### A search over crystals that contain sodium for a chosen minimum direct gap

Here the question is which crystal among 11 crystals that contain sodium reaches a minimum direct gap of 3.724 eV, within 0.080 eV. We calculate the minimum direct gap candidate by candidate with r2SCAN in GPAW.

Earlier calculations already give the mean nearest-neighbour distance for each candidate, as listed in the following table.

| candidate | mean nearest-neighbour distance (Å) |
|---|---|
| Na2LiTlF6 (Fm-3m) | 2.171 |
| NaS (P-62m) | 2.506 |
| NaMnBi (P4/nmm) | 3.000 |
| NaHO (Cmcm) | 1.409 |
| CsNaS (P4/nmm) | 3.096 |
| NaLaZr2O6 (Fm-3m) | 2.226 |
| Na3TaS4 (P-43m) | 2.485 |
| NaLaHfTiO6 (F-43m) | 2.126 |
| NaCNO (R3m) | 1.503 |
| NaCdCO3F (P-6m2) | 1.720 |
| Na2Te (antifluorite) | 3.153 |

Among crystals that contain sodium, earlier results show that the minimum direct gap is mostly smaller when the mean nearest-neighbour distance is larger, which gives us a sensible order in which to test the candidates.

1. The first candidate is NaCdCO3F, and the calculation gives 2.976 eV.
2. That falls short of the target, so we move to NaHO, which has a smaller mean nearest-neighbour distance of 1.409 Å. The calculation gives 3.689 eV.

This crystal is therefore the one we were looking for, and the search ends here.